Control of the pressure to set the volume per atom of ZnHgSeS (R3m)

For ZnHgSeS (R3m), the pressure required for a volume per atom of 22.38 Å³ within 0.07 Å³ is located by successive PBEsol runs in VASP. Calculations are available only at the following settings: 0, 1, 2 and 4 GPa.

The first setting, 0 GPa, yields 23.81 Å³.
It is known that pressure lowers the volume per atom. As the value so far is too high, the search moves to 2 GPa, which gives 23.07 Å³.
A straight line through the last two runs reaches the target at about 3.9 GPa. The nearest available setting, 4 GPa, gives 22.43 Å³.
This agrees with the target within the tolerance. The search ends after three runs.